We search for the biaxial strain in the (0001) plane at which the effective hole mass of Sr3P2O8 (R-3m) reaches 1.89 mₑ within 0.01 mₑ, computing each run with LDA in VASP. Runs are possible only at -0.8, 0, +0.8 and +1.6 %, and the search therefore stays within this set.

The first run, at 0 %, gives 1.82 mₑ. The result falls short of the target. We test +1.6 % to learn which way the value moves and get 1.90 mₑ. That meets the tolerance, so no further run is needed. Exactly 1.89 mₑ would follow at about +1.400 %, by interpolation between the runs.